# Setting thickness of a film with (10-10) faces so that CuSn (NiAs type) has the wanted density of states near the Fermi level

LDA calculations in Quantum ESPRESSO 7.5 are used to find the thickness of a film with (10-10) faces at which CuSn (NiAs type) has a density of states near the Fermi level of 0.510 states/eV per atom, to within 0.002 states/eV per atom. The available settings are 3.5, 7.1, 10.6 and 14.1 Å, and no runs can be made at other values.

Run 1 at 7.1 Å yields 0.504 states/eV per atom.
This is too low, but one point gives no direction. Trying 3.5 Å, which gives 0.509 states/eV per atom.
That lies close enough to the target of 0.510 states/eV per atom, and the search stops here after two runs.